We look for the pressure that brings the change in volume per atom of Sn (diamond) to −3.16 % (tolerance 0.10 %), calculating with GFN1-xTB in tblite 0.8.0. Only the settings 0.5, 1, 1.5 and 2 GPa are available for runs.

Starting at 1 GPa, the result is −1.64 %.

The result lies above the target. To find the direction, a second run at 2 GPa follows, giving −3.15 %.

That is close enough to the target of −3.16 %, and no further runs are needed.